We wanted to find the biaxial strain in the (0001) plane at which the volume per atom of Si5Sn3 (R3m) came to 26.290 Å³, within 0.040 Å³, and answered this with GFN1-xTB calculations in tblite. The available settings were 0, +0.8, +1.6 and +2.4 %, and no calculations were made between or beyond them.

We began at 0 % and obtained 25.723 Å³.

At this stage the value was too low. It is known that stretching a crystal usually gives it more volume. The search therefore continued with +0.8 %, and the result was 25.993 Å³.

Drawing a straight line through the last two results, we estimated the target at about +1.68 %. We ran at +1.6 %, the nearest available setting, and obtained 26.273 Å³.

The value was within the tolerance of the target, which ended the search.